Pressure needed to reach a target lattice parameter b for BaO2 (Pnma)

Using the unnamed code with r2SCAN, we look for the pressure at which the lattice parameter b of BaO2 (Pnma) comes to 5.279 Å, to within 0.004 Å. Runs are possible only at 0, 1.5, 3 and 4.5 GPa.

With 0 GPa as the starting point, the value is 5.367 Å. So far the result is too high. Because pressure usually shortens the lattice parameters, the search turns to 3 GPa. The run there gives 5.307 Å. Following a straight line through the last two runs leads to about 4.4 GPa. At 4.5 GPa, nearest to that, the result is 5.278 Å. After three runs, 4.5 GPa gives 5.278 Å, which meets the target of 5.279 Å.